Problem: at which biaxial strain in the (0001) plane does the minimum direct gap of Ga4C3 (R-3m) reach 1.749 eV, within 0.010 eV? Calculations with mBJ in VASP answer this. The crystal structures had been relaxed with HSE06 beforehand. Admissible settings: -1.6, -0.8, 0, +0.8 and +1.6 %. No intermediate values can be computed.

Starting at +0.8 % gives 1.670 eV. Too low. To find the direction, a second run follows at 0 %, with the result 1.743 eV. This meets the target 1.749 eV within the tolerance. The search ends, having taken two runs.